**Finding the strain along [0001] under uniaxial stress that gives AlGaIn2As4 (R3m) the wanted mean nearest-neighbour distance**

This memo tracks a search on AlGaIn2As4 (R3m). The strain along [0001] under uniaxial stress is varied until the mean nearest-neighbour distance is 2.486 Å within 0.001 Å. All runs use GFN1-xTB in tblite 0.8.0. We can run at -2.25, -1.5, -0.75 and 0 % and at no other setting.

Run 1 at 0 % gives 2.494 Å. The last result was too high. The next step follows because stretching a crystal usually moves its atoms apart. It is −0.75 %, which gives 2.490 Å.

By a straight line through the last two results, the target lies at about −1.50 %. Closest setting: −1.5 %. It gives 2.486 Å. This is within the tolerance. The search ends after three runs.